Target: a density of 7.971 g/cm³ for SrTaNO2 (I4/mcm), within 0.020 g/cm³. Setting varied: biaxial strain in the (100) plane. Each run is calculated with PBEsol in VASP 6.6.1. The set of permitted settings is limited to 0, +1.5, +3 and +4.5 %.

At +4.5 %, the first run yields 7.664 g/cm³. It is known that stretching a crystal usually lowers its density. As the value so far is too low, +1.5 % is the appropriate next setting. It yields 7.979 g/cm³. With this result inside the tolerance, the workflow finishes after two runs.